Target: a band gap of 1.506 eV for Zn2Sn3O8 (C2/m), with a tolerance of 0.006 eV. The setting to vary is the pressure, and the calculations use PBEsol in VASP 6.6.1. Only the settings 0, 1.5, 3 and 4.5 GPa are available, so the search is limited to these values.

We start at 0 GPa and get 1.378 eV.

The value from the first run, made at the extreme setting, is too low. With only one direction left, we take 1.5 GPa next. The result is 1.423 eV.

A straight line through the last two runs reaches the target at about 4.3 GPa. The nearest available setting is 4.5 GPa, which gives 1.507 eV.

The value lies within the tolerance of the target, so no further runs are needed.